### Which share of Si replaced by Al yields the wanted distance to the site's neighbours for ZrTi3Si4 (Pm)

Task: find the share of Si replaced by Al at which the distance to the site's neighbours of ZrTi3Si4 (Pm) reaches 2.613 Å, within 0.009 Å. Calculations with PBEsol in the unnamed code answer this. At 0, 3.12, 6.25 and 12.5 % a run is possible, and at no other setting.

Run one: 3.12 %, giving 2.642 Å. That is too high. One run cannot show which way to go, so a second one follows at 6.25 %. It gives 2.643 Å.

Moving that way was a mistake. A run at 0 %, on the other side, yields 2.595 Å. Between 0 % and 3.12 %, two neighbouring settings, the result passes 2.613 Å. Neither is close enough. 0 % is nearest, with 2.595 Å. By a straight line, the target would be reached at about 1.2 %.